# On the biaxial strain in the (0001) plane required for a given minimum direct gap in W2Mo2Se5S3 (P3m1)

This page records a search for the biaxial strain in the (0001) plane that brings the minimum direct gap of W2Mo2Se5S3 (P3m1) to 1.36 eV (tolerance 0.01 eV), using LDA as implemented in PySCF 2.15.1. Structural relaxation was carried out beforehand with PBE+D3(BJ), and the resulting structures were used without further change. Results can be obtained at -3, -2, -1 and 0 %, but not at intermediate or further settings.

Starting at 0 %, the calculation returns 1.07 eV. With the first run at the outermost setting and its value too low, only settings on the opposite side are left to consider. The next run, at −1 %, gives 1.19 eV. The last two runs, joined by a straight line, point to approximately −2.4 %. At −2 %, the closest available setting, the value is 1.33 eV. The previous step approached the target without reaching it. A run further along, at −3 %, gives 1.36 eV. The result is within the tolerance, so no further runs are needed. The search required four runs in total.